We seek the share of Zr replaced by V at which ZrB2 (P6/mmm) has a Young's modulus of 461 GPa, to within 4 GPa. The answer comes from PET-OMAD-S calculations run in UPET. Calculations are available only at 0, 33.3, 66.7 and 100 %.

The first setting tried is 100 %. It gives 550 GPa. The first run used an extreme setting, and its value was too high. Only settings on one side therefore remain. The next run uses 66.7 %. It gives 492 GPa. A linear estimate from the last two results points to about 49 %. The closest setting that can be used is 33.3 %. It yields 480 GPa. The last step went the right way but not far enough. The next run is at 0 %, further on. It gives 463 GPa. This meets the target of 461 GPa within the tolerance. Four runs were needed in total.